Calculations with SIESTA 5.4.2, using PBE, are performed candidate by candidate in order to find which of 13 films with (11-20) faces has an electron affinity of 5.295 eV, within 0.100 eV.

The table below lists the band gap of each candidate, taken from calculations carried out previously.

```
candidate        crystal structure                    film  band gap (eV)
GaAuTe2(11-20)                 R3m                   9.1 Å            0.8
SiGe2Sn(11-20)                 R3m         8.4 Å, H-capped            1.0
Pb2SeS(11-20)                 R-3m                   4.3 Å            1.7
GaInSe3(11-20)                 R3c                  10.2 Å            0.6
InN(11-20)                       –  7 Å, In at the surface            0.6
AlB2P3(11-20)                 P3m1                   6.8 Å            0.7
Sr2PH(11-20)                  P3m1                   6.6 Å            1.2
MgZn4S5(11-20)                 R3m                   3.9 Å            3.5
BeGeAs2(11-20)                 R3m                   3.9 Å            1.1
LaAlO3(11-20)                 R-3c                   5.4 Å            3.7
Y2ScBiN4(11-20)                  –  8 Å, Bi at the surface            1.4
CdPb3S4(11-20)                R-3m                   4.2 Å            2.0
In3SbP2(11-20)                P3m1                   4.4 Å            1.6
```

In earlier results for films with (11-20) faces, the band gaps and electron affinities have mostly moved in opposite directions, a larger band gap usually meaning a smaller electron affinity. The selection follows this pattern. First in line is LaAlO3(11-20), with a calculated electron affinity of 1.887 eV. To raise the result, a candidate with a smaller band gap is needed, and AlB2P3(11-20) (0.7 eV) is calculated next, giving 4.523 eV. Being too low, the result points towards a smaller band gap. The choice falls on GaInSe3(11-20) (0.6 eV), which gives 5.251 eV. This is the crystal that was sought, and the search ends after three runs.